### Matching a set ionisation energy within films that contain selenium

For 14 films that contain selenium, the question is which one has an ionisation energy of 5.35 eV, give or take 0.08 eV. The ionisation energy of each candidate is calculated in turn with PBEsol in GPAW.

Each candidate's mean nearest-neighbour distance comes from earlier calculations and is shown in the following table.

<table>
<tr><th>candidate</th><th>crystal structure</th><th>film</th><th>mean nearest-neighbour distance (Å)</th></tr>
<tr><td>Cd5HgTe3Se3(010)</td><td>Cm</td><td>20.0 Å</td><td>2.66</td></tr>
<tr><td>LiAsSe2(010)</td><td>Cc</td><td>8.1 Å</td><td>2.44</td></tr>
<tr><td>InAgSe2(11-20)</td><td>P3m1</td><td>6.4 Å</td><td>2.54</td></tr>
<tr><td>ZnCdSe2(11-20)</td><td>R3m</td><td>6.2 Å</td><td>2.45</td></tr>
<tr><td>ZnCdTeSe(11-20)</td><td>R3m</td><td>8.6 Å</td><td>2.50</td></tr>
<tr><td>BaTiAg2Se4(001)</td><td>I222</td><td>4.2 Å</td><td>2.55</td></tr>
<tr><td>CsKSe(110)</td><td>half-Heusler</td><td>8.5 Å</td><td>3.36</td></tr>
<tr><td>PbSe(001)</td><td>rock salt</td><td>9.3 Å</td><td>2.96</td></tr>
<tr><td>Hg3Te2Se(11-20)</td><td>P3m1</td><td>6.8 Å</td><td>2.70</td></tr>
<tr><td>NaInSe2(11-20)</td><td>R-3m</td><td>7.9 Å</td><td>2.68</td></tr>
<tr><td>Y4TeSeC2(11-20)</td><td>–</td><td>7 Å, Te at the surface</td><td>2.46</td></tr>
<tr><td>BaSe(001)</td><td>rock salt</td><td>6.6 Å</td><td>3.17</td></tr>
<tr><td>MgGeSe3(11-20)</td><td>R3c</td><td>13.2 Å</td><td>2.41</td></tr>
<tr><td>Te2Se(100)</td><td>C2</td><td>10.8 Å</td><td>2.65</td></tr>
</table>

The choice of candidates follows a pattern seen in earlier results for films that contain selenium: a larger mean nearest-neighbour distance mostly comes with a lower ionisation energy.

The first candidate is MgGeSe3(11-20), and its ionisation energy comes out as 5.94 eV. Too high. The search turns to Te2Se(100), whose mean nearest-neighbour distance of 2.65 Å is larger, and finds 4.75 eV. The last two results, joined by a straight line, point to a mean nearest-neighbour distance near 2.53 Å. Next is InAgSe2(11-20), whose mean nearest-neighbour distance of 2.54 Å is the closest remaining. The result is 5.34 eV. This crystal is the one that was looked for, found after three runs.